The target is a mean nearest-neighbour distance of 2.421 Å for WP (WC type), within 0.001 Å. We calculate with PBEsol in VASP to locate the thickness of a film with (11-20) faces that gives it. Runs are available at 6.4, 8, 9.6 and 11.2 Å and at no other setting.

The first run, at 8 Å, gives 2.416 Å. The first value falls below the target, and a single run leaves the direction open. A run at 9.6 Å gives 2.421 Å. That meets the target of 2.421 Å within the tolerance, and the search stops after two runs.